The effective electron mass of NaN3 (R-3m) should come to 1.28 mₑ, within 0.01 mₑ. The question is which pressure achieves this. Runs with PBEsol in VASP are used to find out. Settings are fixed in advance. They are 0, 2.5, 5, 7.5 and 10 GPa, and runs are possible at these only.

At 0 GPa, the first calculation gives 1.48 mₑ. No setting lies past the one used first. That first value was too high. The search can therefore move in one direction only. It moves to 2.5 GPa, which gives 1.42 mₑ. A straight line through the last two runs reaches the target at about 8.3 GPa. The nearest available setting is 7.5 GPa. It gives 1.32 mₑ. The last two runs suggest, on a straight line, a setting of about 9.5 GPa. The nearest available one is 10 GPa. At 10 GPa, the value is 1.28 mₑ. This lies within the tolerance. The search took four runs.

The table lists all runs described above. They appear in the order they were made.

```
pressure (GPa)  electron mass (mₑ)
0                             1.48
2.5                           1.42
7.5                           1.32
10                            1.28
```